The task is to locate the share of Ta replaced by W at which Ta (bcc) reaches a volume per atom of 16.35 Å³, with a tolerance of 0.08 Å³. Calculations were done with PBE in VASP 6.6.1. Runs are available only at 0, 25, 50, 75 and 100 %.

A first calculation at 75 % returns 16.55 Å³. A second point is needed to find the direction, as the value is too high. At 100 % it is 16.17 Å³. For the neighbouring settings 75 % and 100 %, the results sit on either side of 16.35 Å³, but neither lies within tolerance. The search closes here without a match. Nearest is 100 % at 16.17 Å³, and linear interpolation suggests about 88 %.